Finding the biaxial strain in the (001) plane that gives YSc7N8 (P2/m) the wanted volume per atom

Using PET-OMat-S in UPET 0.3.1, we look for the biaxial strain in the (001) plane at which the volume per atom of YSc7N8 (P2/m) equals 11.92 Å³ to within 0.04 Å³. Keep in mind that calculations are available only at -4.5, -3, -1.5 and 0 %, so the answer has to be one of these settings.

We start at -1.5 % and obtain 11.65 Å³. So far the result is too low. Recall that stretching a crystal usually gives it more volume. Following that, we try 0 % next and obtain 11.94 Å³. That is close enough to the target of 11.92 Å³, and the search ends after two runs.